We look for a crystal with an effective hole mass of 0.31 mₑ, give or take 0.06 mₑ, among 14 crystals of space group I-42d. The calculations use HSE06 in VASP 6.6.1 and are done for one candidate at a time.

From earlier calculations we already know the minimum direct gap of every candidate. These values are collected in the following table.

| candidate | minimum direct gap (eV) |
|---|---|
| NaInS2 | 3.124 |
| ScCuSe2 | 2.420 |
| NaInSe2 | 2.428 |
| SiO2 | 7.587 |
| MgGeSb2 | 0.943 |
| CuBSe2 | 2.413 |
| AlCuTe2 | 2.196 |
| ZnPbP2 | 0.569 |
| GeS2 | 3.947 |
| ZnGeP2 | 2.093 |
| GaCuS2 | 2.197 |
| CuAsN2 | 1.664 |
| MgGeN2 | 4.054 |
| ZnSnP2 | 1.713 |

We can be guided by a trend seen before in crystals of space group I-42d: those with a larger minimum direct gap mostly have a larger effective hole mass. We start with NaInS2. The calculation gives 0.74 mₑ. This is too high, so we turn to a crystal with a smaller minimum direct gap: ZnGeP2, with 2.093 eV. It gives 0.26 mₑ. We have found the crystal we were looking for, which ends the search.